Calculations with PBEsol in GPAW are used, one candidate at a time, to find which of 13 crystals that contain selenium has a bulk modulus of 54.82 GPa to within 2.00 GPa. Values of the mean nearest-neighbour distance, known from earlier calculations, are collected below for all candidates.

| candidate | structure | mean nearest-neighbour distance (Å) |
|---|---|---|
| Ga2CuAgSe4 | I-4 | 2.435 |
| GaCu2BSe4 | I-4 | 2.202 |
| CaZrSeO2 | P4/mmm | 2.344 |
| Zn3HgSe2S2 | P3m1 | 2.401 |
| MnSe | NiAs type | 2.605 |
| Hg4TeSeS2 | P3m1 | 2.597 |
| CsKCdSe2 | P-4m2 | 2.998 |
| Mg2InAgSe4 | I-42m | 2.579 |
| CsKMgSe2 | P-4m2 | 2.976 |
| GeSnSeS | P3m1 | 2.648 |
| Zn3Te2Se | Imm2 | 2.505 |
| Ga4Si2SeS | I-4 | 2.418 |
| Na2Li2TeSe | R3m | 2.818 |

Among crystals that contain selenium, a larger mean nearest-neighbour distance has mostly gone with a lower bulk modulus in earlier results, and the choice of candidates follows this.

1. With CsKMgSe2 as the first candidate, the result is 25.38 GPa.
2. To bring the value up, the next candidate is GeSnSeS, whose mean nearest-neighbour distance is smaller at 2.648 Å. The result is 29.07 GPa.
3. With the value too low, Zn3HgSe2S2 follows, having a smaller mean nearest-neighbour distance of 2.401 Å. It gives 66.07 GPa.
4. According to a linear estimate from the last two results, the target lies at a mean nearest-neighbour distance of about 2.476 Å. Among those left, Zn3Te2Se is nearest (2.505 Å) and gives 55.09 GPa.

With this result inside the tolerance, the search among crystals ends after four runs.